# Finding the pressure at which Zr3HfO8 (I-42m) reaches a target minimum direct gap

We look for the pressure at which Zr3HfO8 (I-42m) has a minimum direct gap of 4.012 eV. A difference of 0.006 eV is allowed. The runs use PBEsol in the unnamed code. The available settings are 0, 3, 6 and 12 GPa. Runs at any other setting are not possible.

Our first calculation is at 0 GPa. It yields 4.127 eV. The first run used the setting at one end of the range, and its result was too high. Only settings on one side remain. The next run uses 3 GPa and gives 4.094 eV. Fit a straight line to the last two points. It predicts the target at about 10.5 GPa. So we try 12 GPa, which gives 4.015 eV. This meets the target. The search is over after three runs.